The pressure giving a lattice parameter a of 4.047 Å ± 0.007 Å for Al2SbP (R3m) is sought. Runs are made with PBE+D3(BJ) in CP2K. The available settings are limited to 0, 2, 4 and 8 GPa.

Starting at 8 GPa, a value of 3.956 Å is found. The value so far is too low. Since pressure usually shortens the lattice parameters, the next setting was taken on the side this indicates: 2 GPa, which gave 4.052 Å.

The result lies within the tolerance of the target, so the search was ended after two runs. Interpolation between the runs puts the exact value of 4.047 Å at about 2.31 GPa.